At which biaxial strain in the (001) plane does the volume per atom of MgInNi2 (Heusler) reach 14.543 Å³, within 0.010 Å³? Calculations with optB88-vdW in SIESTA 5.4.2 are used to find out. Runs can be done only at -1.5, -0.75, 0, +0.75 and +1.5 %, and at no other settings.

The search opens with a run at 0 %. The result is 14.665 Å³. The value so far is too high. Since stretching a crystal usually gives it more volume, the next run uses -1.5 %, which gives 14.545 Å³. That falls within tolerance, which finishes the search in two runs.